Which share of Sr replaced by Ba brings the volume per atom of SrF2 (fluorite) to 18.364 Å³, within 0.200 Å³? Calculations with PBEsol in VASP can answer this. It should be said that the calculations are restricted to 0, 25, 50, 75 and 100 %.

At 25 %, the calculation gives 16.779 Å³. Too low, but with only one run the direction is unknown. A run at 0 % gave 15.986 Å³. A straight line through the last two runs reaches the target at about 75 %. The nearest available setting is 75 %, which gave 18.380 Å³. This agrees with 18.364 Å³ within the tolerance, so no further runs are needed.